Matching a wanted minimum direct gap within crystals of space group Amm2

The task is to find, among 11 crystals of space group Amm2, one with a minimum direct gap of 2.8 eV (within 0.1 eV). Candidates are calculated one by one using PBE in GPAW 26.7.0.

From earlier calculations, we already know the formation energy of every candidate. The table lists them.

```
candidate   formation energy (eV/atom)
KYTi2O6                         -2.976
Na4Au2SbAs                      -0.479
HfGeO3                          -2.354
Ta2NbVO10                       -2.568
Mg2ZrTiO6                       -2.761
ZrGeO3                          -2.346
MgV2GeO8                        -1.965
Zr2HfSnO8                       -2.928
MgZn3S4                         -0.966
Ba3HfTi2O9                      -3.134
TiGeO3                          -2.167
```

Among crystals of space group Amm2, a higher formation energy has mostly gone with a smaller minimum direct gap in earlier results. That guides the choice here. The first candidate is MgZn3S4. Its minimum direct gap comes out at 2.2 eV. That is below the target. A crystal with a lower formation energy should help, so MgV2GeO8 (-1.965 eV/atom) is next, giving 0.8 eV. Against the rule of thumb, MgV2GeO8 ends up further from the target. The formation energy is not the only thing that matters here. Since the result is too low, we turn to KYTi2O6, which has a lower formation energy (-2.976 eV/atom). It gives 2.8 eV. That fits the target of 2.8 eV. The crystal is found after three runs.